At what share of S replaced by Te does W2MoSe2S4 (single layer) have a lattice parameter b of 18.086 Å, to within 0.080 Å? I find out with calculations in LAMMPS 22 Jul 2025, using Stillinger-Weber. I can only run calculations at the following settings: 0, 25, 50, 75 and 100 %.

A first calculation at 25 % yields 16.937 Å.

The value is below the target. A single run does not tell me the direction, so I try 75 % next and get 17.701 Å.

The last step went the right way but not far enough, so I go on to 100 %. It gives 18.133 Å.

With this value inside the tolerance, the search is complete after three runs.

The runs, interpolated, place the exact value 18.086 Å near 97.3 %.